## Which of the sheets that contain tin comes closest to the target band gap

We have been working through 10 sheets that contain tin to find one with a band gap of 4.432 eV, within 0.070 eV, by calculating the band gap of each candidate in turn with PBEsol in VASP.

As a starting point, the mean nearest-neighbour distance of each candidate, obtained in earlier calculations, is given in the table below.

<table>
<tr><th>candidate</th><th>mean nearest-neighbour distance (Å)</th></tr>
<tr><td>TiSn3Se8</td><td>2.640</td></tr>
<tr><td>ZrPtSnSe6</td><td>2.561</td></tr>
<tr><td>Sn4Te3SeS4</td><td>2.690</td></tr>
<tr><td>SnSO4</td><td>1.600</td></tr>
<tr><td>WSnS4</td><td>2.427</td></tr>
<tr><td>ZrSn2Te4SeS</td><td>2.736</td></tr>
<tr><td>CdSnP2S6</td><td>2.185</td></tr>
<tr><td>SrSn3O4</td><td>2.178</td></tr>
<tr><td>ZrHfTiSnS8</td><td>2.481</td></tr>
<tr><td>CrWSn2Te6</td><td>2.739</td></tr>
</table>

Earlier results for sheets that contain tin show that those with a larger mean nearest-neighbour distance mostly have a smaller band gap, and this was used to guide the choice of candidates.

1. Our starting point was SrSn3O4, for which the calculation gave 1.715 eV.
2. As that fell short of the target, SnSO4 followed, a crystal with a smaller mean nearest-neighbour distance (1.600 Å), and it gave 4.404 eV.

With this result the sought crystal had been found, and no further candidates were examined.